Using UPET with PET-OMat-S, we change the share of As replaced by P for AlGa3SbAs3 (Pmm2) until its lattice parameter c lies within 0.01 Å of 5.74 Å. Runs can be done only at 0, 33.3, 66.7 and 100 %.

We start at 33.3 % and obtain 5.80 Å. The value exceeds the target. To find the direction, a second run is made at 0 %. It gives 5.85 Å. A straight line through the last two runs reaches the target near 73 %. The nearest available setting is 66.7 %, which gives 5.74 Å. The result is close enough to 5.74 Å, and the search ends here.